# Searching among crystals of space group Cmc2_1 for a chosen band gap

We want to find, among 11 crystals of space group Cmc2_1, one whose band gap is 2.984 eV to within 0.100 eV. Each candidate is calculated in turn with PBE in VASP.

The table below lists the mean nearest-neighbour distance of each candidate, taken from earlier calculations.

```
candidate  mean nearest-neighbour distance (Å)
InCdAgSb2                                 2.94
Ga2InAs3                                  2.52
Si5Ge                                     2.37
AlGa2P3                                   2.38
Li4ZrS3O                                  2.16
BaCuF4                                    2.12
Zn3SO2                                    2.07
MoAsP                                     2.37
MgZnCdS3                                  2.43
ScNbO4                                    1.94
GeSnTe4                                   2.80
```

In earlier results for crystals of space group Cmc2_1, the mean nearest-neighbour distance and the band gap mostly move in opposite directions, those with a larger mean nearest-neighbour distance having a smaller band gap. We follow this trend in choosing.

1. For MoAsP, the first candidate, the result is 0.000 eV.
2. That falls short, so a crystal with a smaller mean nearest-neighbour distance is next. For ScNbO4, with a mean nearest-neighbour distance of 1.94 Å, we find 2.949 eV.

This settles the question: ScNbO4 gives 2.949 eV, close enough to 2.984 eV, after two runs.